The question here is which pressure brings the mean nearest-neighbour distance of AgAuPd2 (C2/m) to 2.80 Å, within 0.01 Å. I ran vdW-DF-cx in SIESTA 5.4.2 to find it. The available runs cover 0, 5, 10 and 15 GPa and nothing in between.

Starting at 5 GPa, I obtain 2.78 Å. At this point the value was too low, and it is known that pressure usually brings the atoms closer together. Following that, I tried 0 GPa, which gave 2.81 Å.

That is within the tolerance, so I ended the search here after two runs. An interpolation between the runs puts exactly 2.80 Å at about 1.67 GPa.